At which biaxial strain in the (0001) plane does the in-plane stress of CrFeCo4Ge2 (R-3m) come to -4.3 GPa, within 0.9 GPa? This is answered with calculations in VASP, using PBEsol. Calculations are available only at -2, -1, +1 and +2 %.

The first setting tried is -2 %. The calculation gives -9.7 GPa. At this point the value is too low. The relevant fact is that more stretching needs more tensile stress. This points to +1 % as the next setting. The run gives 4.4 GPa.

A straight line through the two latest runs suggests about -0.9 %. The run is made at -1 %, the closest available setting. It gives -4.7 GPa. The result lies within the tolerance. The search took three runs in total.